# Searching crystals of two elements for a target volume per atom

Using SevenNet-l3i5+D3(BJ) in SevenNet 0.13.0, we calculate the volume per atom of 14 crystals of two elements one by one until one reaches 22.504 Å³, within 1.000 Å³. Each candidate's mean atomic mass is known from the start and appears in the following table.

| candidate | structure | mean atomic mass (u) |
|---|---|---|
| PtO2 | CdI2 type | 76 |
| HgSe | zinc blende | 140 |
| CO2 | R32 | 15 |
| HgF2 | fluorite | 80 |
| CdTe | zinc blende | 120 |
| SrSe | rock salt | 83 |
| Al2O3 | R3m | 20 |
| MgF2 | P4_2/mnm | 21 |
| LaI3 | R-3 | 130 |
| CaS | rock salt | 36 |
| HfCl4 | P2/c | 64 |
| PbI2 | CdI2 type | 154 |
| CdBr2 | P-3m1 | 91 |
| MgSe | zinc blende | 52 |

For crystals of two elements, previous results suggest a simple guide: where the mean atomic mass is higher, the volume per atom is mostly larger as well. The candidates are picked with this in mind. We begin with HgSe. Its volume per atom comes out as 29.658 Å³. That is too high, so the next candidate has a lower mean atomic mass: LaI3, with 130 u. It gives 44.654 Å³. The rule of thumb fails for LaI3, whose result lies further from the target. Something besides the mean atomic mass plays a part, and the search continues. Since the result lies above the target, we turn to a crystal with a lower mean atomic mass. This is CaS, at 36 u, and it gives 22.419 Å³. This crystal is the one that was looked for, so the search ends here.